**Matching a target basal-plane Drude plasma energy in ZnCu (CsCl type) by varying the biaxial strain in the (111) plane**

The basal-plane Drude plasma energy of ZnCu (CsCl type) is to be brought to 9.82 eV, within 0.01 eV. The required biaxial strain in the (111) plane is found by runs with PBEsol, done in VASP. Runs are possible only at -2, -1, +1 and +2 %.

The first run is made at -2 %. It gives 9.85 eV. Too high a value was returned by the first run. That run had been made at an extreme setting. For this reason the remaining candidates all lie on one side, and -1 % is taken next. The result is 9.81 eV. With this, the tolerance is met after two runs. No further runs are made.